### The pressure required for a chosen lattice parameter c in SrTiN2 (P4/nmm)

In this exercise, the pressure is varied until the lattice parameter c of SrTiN2 (P4/nmm) equals 7.34 Å within 0.02 Å. The values are calculated with PBEsol using SIESTA. The search is restricted to the settings at which runs can be performed, namely 0, 5, 10, 15 and 20 GPa.

Starting at 5 GPa, we obtain 7.53 Å. Because pressure usually shortens the lattice parameters, a result that is too high tells us on which side of the current setting to look. The next run uses 10 GPa and yields 7.43 Å. Drawing a straight line through the two most recent points, we expect the target at roughly 14.5 GPa. The closest setting we can use is 15 GPa. It gives 7.34 Å. This lies within the tolerance of the target, and the search ends here after three runs.